### Pressure as a control parameter for the lattice parameter a of NiRuSi4 (R-3m)

This section determines which pressure brings the lattice parameter a of NiRuSi4 (R-3m) to 3.82 Å within 0.01 Å, using PBEsol in VASP. Calculations are available only at 0, 2.5, 5 and 7.5 GPa.

Beginning at 0 GPa, the calculation returns 3.86 Å.

It is known that pressure usually shortens the lattice parameters. Given a result that is too high, the search continued with 5 GPa, which gave 3.82 Å. With this result inside the tolerance, the search is complete.